**A screen of crystals of space group Fm-3m by maximum zone-centre phonon frequency without LO shift**

Among 13 crystals of space group Fm-3m, the question is which has a maximum zone-centre phonon frequency without LO shift of 580 cm⁻¹, within 20 cm⁻¹. To answer it, candidates are calculated in turn with PBEsol in Quantum ESPRESSO. Earlier calculations give the mean nearest-neighbour distance for every candidate, as listed below.

| candidate | mean nearest-neighbour distance (Å) |
|---|---|
| V3Cr | 2.53 |
| Cs2NaAlCl6 | 2.63 |
| Rb2PtF6 | 2.19 |
| Ba2MgWSe6 | 2.71 |
| Cs2PdI6 | 2.97 |
| NaSbF6 | 1.96 |
| V3W | 2.60 |
| Cs2NaInF6 | 2.32 |
| Sr2CaMoO6 | 2.13 |
| BaCaNb2O6 | 2.18 |
| NaAsF6 | 1.84 |
| Rb2PtI6 | 2.95 |
| V3Mo | 2.60 |

To choose among the candidates, we use what earlier results for crystals of space group Fm-3m show: a larger mean nearest-neighbour distance mostly comes with a lower maximum zone-centre phonon frequency without LO shift.

The first calculation, for BaCaNb2O6, gives a maximum zone-centre phonon frequency without LO shift of 753 cm⁻¹.

Since the result lies above the target, we turn to a crystal with a larger mean nearest-neighbour distance. This is V3Cr, at 2.53 Å, and it gives 300 cm⁻¹.

A linear estimate from the last two results places the target near a mean nearest-neighbour distance of 2.31 Å. The closest remaining candidate is Cs2NaInF6, at 2.32 Å. It gives 471 cm⁻¹.

Joining the last two results by a straight line, the target falls at a mean nearest-neighbour distance of roughly 2.19 Å. Among those left, Rb2PtF6 with 2.19 Å is nearest, and its result is 578 cm⁻¹.

This crystal is the one that was looked for, so the search ends here.